Target: an elastic constant C33 of 43 GPa, within 4 GPa. The candidates are 11 crystals that contain strontium. Their elastic constant C33 is calculated one by one with PBEsol in VASP 6.6.1. The formation energy of every candidate is known from earlier calculations. It is listed below.

| candidate | formation energy (eV/atom) |
|---|---|
| SrLa (WC type) | 0.1679 |
| SrCd2Si2 (I4/mmm) | −0.2480 |
| Sr2ScTaO6 (P4/mmm) | −3.2444 |
| SrCd2Sb2 (P-3m1) | −0.5003 |
| SrZrO2 (R3m) | −2.5014 |
| SrInSn (P6_3/mmc) | −0.5518 |
| BaSrF4 (R-3m) | −3.9335 |
| SrCd2Bi2 (P-3m1) | −0.3765 |
| SrCN2 (R-3m) | −0.9127 |
| BaSrH4 (P4/mmm) | −0.5027 |
| SrIn2 (P6/mmm) | −0.4445 |

Earlier results cover crystals that contain strontium. In them, a lower elastic constant C33 usually accompanies a higher formation energy. That trend guides which candidate comes next. The opening candidate is BaSrH4, with a result of 63 GPa. This lies above the target. The search moves to a higher formation energy. The candidate is SrCd2Si2 (−0.2480 eV/atom), and it gives 92 GPa. The value for SrCd2Si2 lies further off than before. Other things besides the formation energy matter. The search proceeds. To bring the value down, I pick SrLa, with a higher formation energy (0.1679 eV/atom), and get 43 GPa. This is the crystal sought. The search is complete.